Selecting from crystals that contain gallium by maximum zone-centre phonon frequency without LO shift

Target: maximum zone-centre phonon frequency without LO shift of 157.07 cm⁻¹ ± 20.00 cm⁻¹ among 14 crystals that contain gallium. Candidates are calculated one by one with PBE+D3 in CP2K 2026.2.

The table lists the mean atomic mass, known beforehand, for each candidate.

| candidate | structure | mean atomic mass (u) |
|---|---|---|
| Al2GaP3 | P3m1 | 36.10 |
| CaGaGeH | P3m1 | 45.86 |
| Ga2InSbN2 | P3m1 | 67.34 |
| GaInS2 | R3m | 62.17 |
| GaAlP2 | P3m1 | 39.66 |
| GaSb | wurtzite | 95.74 |
| Ga2Au | antifluorite | 112.14 |
| GaAlP2 | P-4m2 | 39.66 |
| AlGa2As2P | I-4m2 | 57.87 |
| AlGaIn2Se6 | R3 | 80.02 |
| GaGeSn2 | Cm | 94.94 |
| Ga3As2N | I-4m2 | 62.17 |
| AlGaInAs3 | Cm | 72.72 |
| GaBSbAs | R3m | 69.30 |

Among crystals that contain gallium, a higher mean atomic mass has mostly gone with a lower maximum zone-centre phonon frequency without LO shift in earlier results. The search uses this to pick candidates.

GaBSbAs is calculated first and gives 597.24 cm⁻¹. To bring the value down, Ga2Au is chosen for its higher mean atomic mass (112.14 u). Result: 153.07 cm⁻¹. This crystal is the one that was looked for, and the search ends.